### Finding the strain along [1-100] under uniaxial stress that gives Li2NbPS6 (R3) a chosen minimum direct gap

Which strain along [1-100] under uniaxial stress gives Li2NbPS6 (R3) a minimum direct gap of 0.926 eV, within 0.005 eV? We find out by calculation with optB88-vdW in SIESTA 5.4.2. These calculations use structures that were relaxed with PBE+D3(BJ). Only the settings -1, 0, +1 and +2 % are open to us.

First run: at 0 %, the result is 0.866 eV. The value lies below the target. One point does not fix the direction. So we try -1 % next, which gives 0.827 eV. Fitting a straight line to the last two runs gives about +1.5 %. So the next run is at +2 %. It gives 0.925 eV. The result is close enough to 0.926 eV. The search is complete after three runs.